# Screening maximum zone-centre phonon frequencies without LO shift of crystals of space group P2

Goal: find, among 12 crystals of space group P2, a crystal whose maximum zone-centre phonon frequency without LO shift is 1024 cm⁻¹ within 30 cm⁻¹. Calculations use MACE-MPA-0+D3(BJ) in MACE, one candidate at a time.

Known mean atomic mass for all candidates:

```
candidate   mean atomic mass (u)
TaNbAl2O8                   38.0
In8As5P3                    86.6
InCu3O2                     56.2
ZrHfCl8                     55.3
La2TaNbO8                   56.6
TiSiO4                      23.3
LuYTa2O8                    62.8
Sc2TaNbO8                   41.0
Ta2InBiSe8                 109.8
Y2TaNbO8                    48.3
Lu2TaNbO8                   62.6
SnSiO4                      35.1
```

Guiding the choice: in earlier results for crystals of space group P2, those with a higher mean atomic mass mostly had a lower maximum zone-centre phonon frequency without LO shift.

The search starts with TiSiO4, whose maximum zone-centre phonon frequency without LO shift comes out at 1097 cm⁻¹.

Above target, so the next pick is TaNbAl2O8, whose mean atomic mass, 38.0 u, is higher. Result: 812 cm⁻¹.

The two most recent results, joined by a straight line, point to a mean atomic mass of roughly 27.1 u. SnSiO4, with 35.1 u, is the nearest remaining candidate, and its calculation gave 1016 cm⁻¹.

That matches the target within tolerance, and the search ends with this crystal.